**Finding the pressure that gives TiNiGe (half-Heusler) a wanted band gap**

Question: at what pressure is the band gap of TiNiGe (half-Heusler) equal to 1.050 eV, within 0.004 eV? Method: G0W0@PBE calculations with VASP. All structures had first been relaxed with a separate method, PBEsol. Only the settings 0, 3, 6 and 12 GPa are available for runs.

The first run, at 0 GPa, gives 0.967 eV.
The first result, taken at an end of the range, was too low. That leaves settings on one side only, so we go on with 3 GPa, which yields 0.987 eV.
Draw a straight line through the last two results: it hits the target near 12.4 GPa. The nearest setting we can use is 12 GPa, and it gives 1.048 eV.
That meets the target: 12 GPa gives 1.048 eV, after three runs.